Searching crystals that contain nitrogen for a target transverse speed of sound

Which of 11 crystals that contain nitrogen has a transverse speed of sound of 3.52 km/s, within 0.10 km/s? Candidates are calculated one at a time with SevenNet-l3i5 using SevenNet 0.13.0. Each candidate has a known mean atomic mass. These values are listed here.

```
candidate   structure  mean atomic mass (u)
HfV3N4         P4/mmm                 48.42
InCu2N           R-3m                 63.98
Zr2HfNb2N5       I4mm                 61.68
Y2Sc2AlN5         R3m                 36.47
Cr3InN4         Pm-3m                 40.85
Y2ScInN4         R-3m                 49.20
Hf3Ta3C2N          P3                124.04
YSc2AlN4       I4/mmm                 32.73
MgSiN2          I-42d                 20.10
HfN         rock salt                 96.25
HfMo2N3      P6_3/mmc                 68.74
```

Among crystals that contain nitrogen, a higher mean atomic mass usually goes with a lower transverse speed of sound. The search uses this to pick the next candidate.

1. For HfN, the first candidate, the transverse speed of sound is 2.93 km/s.
2. The last result is too low. A lower mean atomic mass should help, so HfMo2N3 (68.74 u) is calculated. It gives 2.99 km/s.
3. The value is too low. The next crystal, Zr2HfNb2N5, has a lower mean atomic mass of 61.68 u. The result is 3.40 km/s.
4. The result is below the target. The next candidate should have a lower mean atomic mass. That is Y2ScInN4, at 49.20 u, which gives 3.97 km/s.

Result: none found. The mean atomic mass sought lies between 49.20 u and 61.68 u, judging by the search rule and the data gathered. Every candidate inside that window has already been tried. The best result belongs to Zr2HfNb2N5, at 3.40 km/s.